Sought is the strain along [110] under uniaxial stress at which ScInN2 (P4/mmm) has a uniaxial stress of -2.79 GPa (within 0.30 GPa). Calculations with PET-MAD-S 1.6 in UPET are used for this. No settings other than -1, -0.5, +0.5 and +1 % are accessible for the runs.

A starting run at +0.5 % yields 1.27 GPa. It is known that more stretching needs more tensile stress. With the current value too high, the search was therefore moved to -1 %, which gave -2.88 GPa. This result is accepted, as it falls within the tolerance of the target. The search required two runs. An exact -2.79 GPa would be expected at about -0.967 %, as interpolated between the runs.